It was to be found at which share of Sb replaced by Bi the band gap of Sb2Te3 (R-3m) comes to 0.746 eV, within 0.020 eV. For this, calculations were run with r2SCAN+D4 in VASP 6.6.1. Only 0, 25, 50, 75 and 100 % are available as settings for these runs.

A first run was made at 50 % and gave 0.510 eV. Too low a value was obtained, and one run does not show which way to go. A second run at 100 % gave 0.741 eV. With this result the target of 0.746 eV is reached within the tolerance, and the search was ended after two runs.